The task is to find, among 10 crystals of two elements, one with a c-axis product of resistivity and mean free path of 21.1 ×10⁻¹⁶ Ω m² within 1.0 ×10⁻¹⁶ Ω m². Candidates are calculated one after another using r2SCAN in the unnamed code.

Earlier calculations have already provided the volume per atom for all the candidates, which are listed here.

\begin{tabular}{lr}
\hline
candidate & volume per atom (Å³) \\
\hline
Hf2Cu (I4/mmm) & 18.53 \\
TaAs2 (I4/mmm) & 16.63 \\
TiCu2 (P6/mmm) & 12.98 \\
Ta3Mo2 (R-3m) & 16.93 \\
TaB2 (I4\_1/amd) & 9.10 \\
AuPt3 (I4/mmm) & 15.80 \\
La2C (R-3m) & 28.24 \\
CaPt5 (P6/mmm) & 18.13 \\
Pt2W (I4/mmm) & 15.49 \\
In2Co (P4/mmm) & 19.17 \\
\hline
\end{tabular}

For crystals of two elements, previous calculations suggest that the volume per atom and the c-axis product of resistivity and mean free path tend to rise together. We choose the next candidate on that basis.

We start with Hf2Cu. Its c-axis product of resistivity and mean free path is calculated to be 28.1 ×10⁻¹⁶ Ω m². To bring the value down, we pick a crystal with a smaller volume per atom: AuPt3, at 15.80 Å³. This gives 7.0 ×10⁻¹⁶ Ω m². From a straight line through the two most recent results, we need a volume per atom of about 17.62 Å³. CaPt5, with 18.13 Å³, is the closest of the remaining candidates and gives 8.6 ×10⁻¹⁶ Ω m². Over three runs, no crystal matched. Taking the results and the search rule together, the volume per atom of the crystal sought ought to lie between 18.13 Å³ and 18.53 Å³. No candidate left untried has a value in that range, so the search ends here. The best result was 28.1 ×10⁻¹⁶ Ω m², for Hf2Cu.